At which biaxial strain in its plane does the electron affinity of PtSe2 (single layer) reach 4.42 eV, within 0.01 eV? Answered by revPBE calculations in SIESTA. Runs are possible only at 0, +1.2, +2.4 and +4.8 %.

Beginning at +4.8 %: 4.61 eV.

With the first run at an end of the range and its value too high, only one direction is left. Running +1.2 % gives 4.42 eV. This is within tolerance, and the search ends after two runs.